**Choosing the strain along [0001] under uniaxial stress that gives Zn2TeSe (P3m1) a target mean nearest-neighbour distance**

Suppose we need Zn2TeSe (P3m1) with a mean nearest-neighbour distance of 2.504 Å, within 0.001 Å. Which strain along [0001] under uniaxial stress achieves this? Calculations with PET-OMat-S+D3(BJ) in UPET will tell. Calculations are available only at the following settings: -3.6, -2.4, -1.2 and 0 %.

We begin at 0 % and obtain 2.511 Å.

Recall that stretching a crystal usually moves its atoms apart. The value so far being too high, the next run takes −2.4 %, and the result is 2.497 Å.

Drawing a straight line through the last two points gives an estimate of about −1.2 %. We run the nearest setting, −1.2 %, and get 2.504 Å.

Since this result is within the tolerance of the target, no further run is needed.